## Setting the band gap of MoS2 (R3m) by adjusting the number of layers

At what number of layers does MoS2 (R3m) reach a band gap of 1.8 eV, to within 0.1 eV? Calculations with LDA in PySCF 2.15.1 answer this. The crystal structures were relaxed beforehand with PBE+D3(BJ). Any answer must be taken from the settings that can actually be run, which are 1, 2, 3 and 5 layers.

At 5 layers, the first value obtained is 0.8 eV. The first setting tried sits at the edge of the range, and the result was too low. Only settings on one side are left to try. 3 layers comes next and yields 1.0 eV. The direction was right but the step too short. A run further on, at 2 layers, gives 1.2 eV. That was a move in the right direction, though not far enough, so we go on to 1 layer, which gives 1.8 eV. This meets the target of 1.8 eV within the tolerance, so no further runs are needed.

The runs mentioned on this page are tabulated below in the sequence they were done.

| layers | band gap (eV) |
|---|---|
| 5 | 0.8 |
| 3 | 1.0 |
| 2 | 1.2 |
| 1 | 1.8 |